For TaSi2 (P6_222), we look for the pressure that brings the shortest interatomic distance to 2.554 Å, allowing a tolerance of 0.002 Å. Each run is a calculation with r2SCAN in the unnamed plane-wave code. It is worth stating the constraint explicitly: the only settings available for runs are -2, -1, 0, 0.3, 0.7, 1.5, 3, 5, 7.5 and 10 GPa.

We begin at 0 GPa and obtain 2.550 Å.

The value so far is too low. Since pressure usually brings the atoms closer together, the next setting should lie on the side this indicates, and so we take -2 GPa, which gives 2.558 Å.

The straight line through the two most recent results crosses the target close to -1.00 GPa. So we run at -1 GPa, the nearest setting, and get 2.554 Å.

This is within the tolerance, and the search is complete after three runs.